## Screening of films that contain selenium by electron affinity

This search looked among 11 films that contain selenium for one with an electron affinity of 4.699 eV, within 0.060 eV, calculating one candidate after another with PBE in CP2K 2026.2. Relaxation of the structures had been done with PBEsol, ahead of the calculations listed here.

Earlier calculations had already given the band gap of every candidate. These values are listed below.

| candidate | crystal structure | film | band gap (eV) |
|---|---|---|---|
| CdPbSeS(11-20) | R3m | 4.2 Å | 1.704 |
| Pb4TeSe2S(110) | P4mm | 6.1 Å | 1.054 |
| HfSe2(001) | P2_1/c | 9.7 Å | 1.003 |
| Hg2SeS(010) | Cm | 10.6 Å | 0.740 |
| Cd5HgTe3Se3(010) | Cm | 6.7 Å | 1.306 |
| Cd2Hg3Te3Se2(100) | Imm2 | 6.8 Å | 1.000 |
| Zr5Ti5Se2O18(100) | – | 10 Å, Se at the surface | 2.099 |
| Cd2TeSe(11-20) | P3m1 | 4.4 Å | 2.393 |
| BaSeO3(010) | P2_1/m | 11.3 Å | 3.489 |
| Cd4Te2SeS(010) | Cm | 4.4 Å | 2.116 |
| Pb4SeS3(11-20) | R-3m | 4.2 Å | 1.677 |

Earlier results for films that contain selenium showed that those with a larger band gap mostly had a smaller electron affinity. This guided the choice of candidates.

The calculation for BaSeO3(010), taken first, gave 2.601 eV. This was too low, so a crystal with a smaller band gap came next: Pb4TeSe2S(110), whose band gap was 1.054 eV. It gave 3.279 eV. The value was below the target. A smaller band gap was needed, and Hg2SeS(010), at 0.740 eV, gave 4.667 eV. This was the crystal that was sought, and the search stopped after three runs.